Take MgO (rock salt). We change its strain along [111] under uniaxial stress until the volume per atom is 9.615 Å³, within 0.008 Å³. The calculations are optPBE-vdW, done in VASP 6.6.1. The catch is that runs exist for 0, +0.75, +1.5 and +2.25 % and for nothing in between.

First try: 0 %. That gives 9.560 Å³. The value came out too low. What we know is that stretching a crystal usually gives it more volume. So +0.75 % is the sensible next step. It gives 9.613 Å³. This meets the target 9.615 Å³ within the tolerance. No more runs are needed.